There are 11 candidates, all of them crystals of space group P-6m2 that contain arsenic. We want one with a lattice parameter a of 4.110 Å, accurate to 0.030 Å. The calculations use PBE, run in SIESTA.

The mean atomic mass of each candidate is already known. It is listed below.

| candidate | mean atomic mass (u) |
|---|---|
| K2Be2BiAs | 63.4 |
| Hg2AsF | 123.8 |
| AlGaAsN | 46.4 |
| Ni2SbAs | 78.5 |
| Cd4CuAs3 | 92.2 |
| K2Be2AsP | 33.7 |
| K2Be2SbAs | 48.8 |
| Zn4CuAs3 | 68.7 |
| Cd3BiAs2N | 101.4 |
| HfGaAs2F | 83.4 |
| Mg4CuAs3 | 48.2 |

Earlier results for crystals of space group P-6m2 that contain arsenic show a trend. Those with a higher mean atomic mass mostly have a larger lattice parameter a. We use this to guide the choice. The search begins with Cd4CuAs3, which gives 4.812 Å. Too high. Next comes K2Be2AsP, with a lower mean atomic mass of 33.7 u. It yields 3.817 Å. We draw a straight line through the last two results. It reaches the target near a mean atomic mass of 50.9 u. The closest candidate left is K2Be2SbAs (48.8 u), which gives 4.100 Å. This is within the tolerance. So this crystal is the one we were looking for.